# Selecting from point defects in crystals that contain tin by maximum gap near the Fermi level

The goal is a maximum gap near the Fermi level of 0.726 eV, within 0.100 eV. We test 12 point defects in crystals that contain tin one by one, using PBEsol in VASP 6.6.1.

For each candidate, the distance to the site's neighbours is known from earlier calculations. The values are as follows.

| candidate | crystal structure | defect | mean distance to neighbours (Å) |
|---|---|---|---|
| SnSe2O6 | Pa-3 | Ge-doped, cell of 36 atoms | 1.90 |
| HfSiSn2O8 | Cmm2 | Ga-doped, cell of 48 atoms | 2.03 |
| Sr2ZrSnO6 | I4/m | 16.7% N | 2.10 |
| TiPtSn | half-Heusler | Ta-doped, cell of 24 atoms | 2.65 |
| GeSnO4 | Cmmm | Al-doped, cell of 24 atoms | 1.93 |
| Hf3SnO8 | Immm | Bi-doped, cell of 24 atoms | 2.20 |
| Sc2ZnSnO6 | R3 | V-doped, cell of 40 atoms | 1.95 |
| MgCdSn2O6 | R3 | 25% Al | 1.96 |
| Mg2SiSnO6 | R3 | Al-doped, cell of 40 atoms | 1.98 |
| ZnSnP2 | I-42d | Pb-doped, cell of 40 atoms | 2.60 |
| SnSiO4 | P2_1 | Ga-doped, cell of 24 atoms | 2.08 |
| ZnCdSnO4 | Imma | In-doped, cell of 28 atoms | 2.20 |

Earlier results for point defects in crystals that contain tin show that a larger distance to the site's neighbours mostly goes with a smaller maximum gap near the Fermi level. This guides the choice. A first calculation, for Ga-doped HfSiSn2O8, gives 2.139 eV. Too high, so a crystal with a larger distance to the site's neighbours is tried: Bi-doped Hf3SnO8, at 2.20 Å, which gives 0.924 eV. Since the value is too high, we try Pb-doped ZnSnP2. Its distance to the site's neighbours of 2.60 Å is larger. The result is 0.667 eV. With 0.667 eV, Pb-doped ZnSnP2 meets the target.